The task was to find the shear strain between [110] and [001] that brought the minimum optical phonon frequency of LaB6 (Pm-3m) to 180 cm⁻¹, within 2 cm⁻¹. Each run was a PBE calculation done in GPAW 26.7.0. We could only run calculations at 0, +1.5, +3 and +4.5 %, so we limited the search to these settings.

We started at 0 % and got 183 cm⁻¹.
We had started at one end of the range, and the result there was already too high. Because no setting lay further out on that side, the search could only continue in the other direction. The next run used +1.5 % and returned 175 cm⁻¹.
We had run out of settings to try. The two neighbouring settings 0 % and +1.5 % bracketed the target of 180 cm⁻¹, yet both missed the tolerance. Of the two, 0 % came closer, giving 183 cm⁻¹. A linear estimate between them put the target at roughly +0.6 %.